## Search among films that contain phosphorus for a given electron affinity

An electron affinity of 4.2 eV, within 0.1 eV, is the target for a search among 9 films that contain phosphorus. The calculations use r2SCAN+rVV10 in VASP, one candidate after another. Before these calculations, the structures had been relaxed with r2SCAN.

The table gives the band gap of the candidates, known from earlier calculations.

```
candidate       crystal structure    film  band gap (eV)
In2AsP(11-20)                P3m1   8.4 Å           1.59
Mg4PBr5(10-10)              P-62m  20.4 Å           2.69
Ga2PN(11-20)                  R3m   7.0 Å           1.29
InBP2(11-20)                  R3m   3.6 Å           1.41
MgGeP2(010)                Pna2_1  16.3 Å           1.63
In3As2P(100)                I-4m2   8.5 Å           1.23
BP(110)               zinc blende  19.2 Å           0.60
In2SbP(11-20)                P3m1   8.9 Å           1.32
AlInAsP(100)               Pmn2_1   8.2 Å           1.70
```

Earlier results for films that contain phosphorus show that those with a larger band gap mostly have a smaller electron affinity. This guides the choice among the candidates.

Starting with In2AsP(11-20), the result is 3.9 eV. The value is too low. With a smaller band gap of 1.29 eV, Ga2PN(11-20) is next and gives 4.3 eV. This crystal meets the target of 4.2 eV within the tolerance and is the one that was looked for.